I search for the strain along [001] under uniaxial stress that gives In5As2P3 (Cm) a mean nearest-neighbour distance of 2.5896 Å (tolerance 0.0004 Å), calculating with GFN1-xTB in tblite. The settings available to me are -1.5, -1, -0.5 and 0 %, and no others.

The first setting I try is -1 %. Result: 2.5842 Å. The value so far is too low. Since stretching a crystal usually moves its atoms apart, I moved to -0.5 %, which gives 2.5870 Å. The linear estimate from the last two runs is about -0.04 %. Nearest setting available: 0 %. Result: 2.5894 Å. That is within the tolerance, so I stop here after three runs.